The aim of this numerical experiment is to find the share of Ge replaced by Sn at which the band gap of SiGe3O8 (C2) reaches 2.57 eV, within 0.07 eV, using PBEsol calculations in GPAW with local orbitals. As a preliminary step, the crystal structures had been relaxed with PBE, and these structures were then used unchanged. Runs are available at 0, 33.3, 66.7 and 100 % and at no other setting.

Starting at 0 %, we obtain 3.57 eV.

With the first run placed at the outermost setting and its result above the target, every remaining candidate lies on one side. The next step is 66.7 %, and it gives 2.58 eV. The result therefore agrees with the target of 2.57 eV within the tolerance, and no further runs are needed.